This problem asks for the shear strain between [11-20] and [0001] that brings the mean nearest-neighbour distance of GdInAu (P-62m) to 2.948 Å, within 0.001 Å. Each run is a CHGNet 0.3.0 calculation in the chgnet package. The settings for which runs can be made are limited to 0, +1.5, +3 and +4.5 %. Values between or beyond these cannot be calculated.

The first run, at 0 %, gives 2.963 Å. The first run, at the extreme setting, gave a value that was too high, which leaves only one direction open. The run at +1.5 % comes next and yields 2.960 Å. Since the last step went the right way but fell short, the next run is at +3 %. It yields 2.955 Å. A linear estimate from the last two results places the target at about +5.1 %. The closest setting available, +4.5 %, gives 2.948 Å. The result agrees with the target of 2.948 Å within the tolerance, so the search is complete after four runs.